Setting the basal-plane product of resistivity and mean free path of LaC2 (I4/mmm) by adjusting the biaxial strain in the (001) plane

The question is at which biaxial strain in the (001) plane the basal-plane product of resistivity and mean free path of LaC2 (I4/mmm) reaches 14.6 ×10⁻¹⁶ Ω m², within 0.1 ×10⁻¹⁶ Ω m². I answered it with calculations using PBEsol in the unnamed code. Settings other than -1.2, 0, +1.2 and +2.4 % could not be run, so only those values are covered.

At 0 %, the first calculation comes out at 14.2 ×10⁻¹⁶ Ω m².

Since the value is too low and a single point gives no direction, I tried +1.2 % next, which gives 14.5 ×10⁻¹⁶ Ω m².

Close enough: the result is within tolerance, and two runs were needed in total.